Here the question is which of 12 tin-doped crystals that contain tellurium has a change in volume per atom of -0.76 %, within 0.10 %. To answer it, I calculate the change in volume per atom with LDA in CP2K, one crystal at a time. I start from the distance to the site's neighbours of each candidate, known from earlier calculations:

```
candidate    crystal structure                      defect  mean distance to neighbours (Å)
BiTe                     P-3m1  Sn-doped, cell of 36 atoms                            2.946
GeBi2Sb2Te7               P3m1  Sn-doped, cell of 36 atoms                            3.097
ZnCu2SiTe4               I-42m  Sn-doped, cell of 32 atoms                            2.549
CdTe                  wurtzite  Sn-doped, cell of 36 atoms                            3.006
Ge2BiSb3Te8                 P1  Sn-doped, cell of 28 atoms                            3.077
GaIn2Te3                 P-3m1  Sn-doped, cell of 24 atoms                            3.050
GeSb2Te4                  R-3m  Sn-doped, cell of 28 atoms                            3.018
SiBi4Te7                 P-3m1  Sn-doped, cell of 48 atoms                            3.103
Bi3Te2S                  P-3m1  Sn-doped, cell of 36 atoms                            3.089
Ge2Sb2Te5                P-3m1  Sn-doped, cell of 36 atoms                            3.075
ZnTe                  wurtzite  Sn-doped, cell of 36 atoms                            2.968
GeSb2Te2S2                 R3m  Sn-doped, cell of 28 atoms                            2.931
```

I choose the next candidate using a trend from earlier results: in tin-doped crystals that contain tellurium, a larger distance to the site's neighbours mostly comes with a smaller change in volume per atom. My first calculation is for Sn-doped CdTe, and it gives 1.55 %. To bring the value down, I go to a crystal with a larger distance to the site's neighbours: Sn-doped SiBi4Te7 (3.103 Å). It gives -0.72 %. The search ends with Sn-doped SiBi4Te7, whose value of -0.72 % meets the target of -0.76 %.